Strain along [100] under uniaxial stress and the mean nearest-neighbour distance of Mg2SeS (P-4m2)

This section determines the strain along [100] under uniaxial stress at which the mean nearest-neighbour distance of Mg2SeS (P-4m2) reaches 2.485 Å, within 0.001 Å, using r2SCAN calculations in VASP. Runs can be carried out at -3, -2, -1 and 0 %, and at no other setting.

At 0 %, the initial run gives 2.488 Å. The value obtained so far is too high. Since stretching a crystal usually moves its atoms apart, the next run uses -2 %, which gives 2.481 Å. A straight line through the last two runs reaches the target at about -0.9 %. The nearest available setting is -1 %, which gives 2.485 Å. This value lies within the tolerance of the target, so the search stops here.